Out of 14 crystals of two elements, I want one whose volume per atom comes to 29.39 Å³ within 0.80 Å³. The calculations use PBEint in GPAW 26.7.0, and I do them for one candidate at a time.

For each candidate I already have the mean atomic mass:

| candidate | structure | mean atomic mass (u) |
|---|---|---|
| GaAs | wurtzite | 72 |
| HfS2 | CdI2 type | 81 |
| SnO2 | P4_2/mnm | 50 |
| HfTe2 | CdI2 type | 145 |
| CdSe | wurtzite | 96 |
| SnSb | rock salt | 120 |
| CuO | NiAs type | 40 |
| MnS | wurtzite | 43 |
| AlNi | CsCl type | 43 |
| MoSe2 | P6_3/mmc | 85 |
| LiF | rock salt | 13 |
| PtSe2 | CdI2 type | 118 |
| SiC | wurtzite | 20 |
| ZnS | wurtzite | 49 |

Among crystals of two elements, a higher mean atomic mass has mostly gone with a larger volume per atom in earlier results, so I chose the next candidate on that basis.

1. Starting with HfS2, I obtain a volume per atom of 23.16 Å³.
2. The value lies below the target, which points to a higher mean atomic mass. The next candidate is PtSe2, with 118 u, and it yields 20.15 Å³.
3. Contrary to the rule, PtSe2 ends up further from the target. Mean atomic mass does not decide everything, and the search goes on. Since the result is below the target, I picked a crystal with a higher mean atomic mass: HfTe2, at 145 u. It gives 29.45 Å³.

That matches the target of 29.39 Å³, and the search ends after three runs.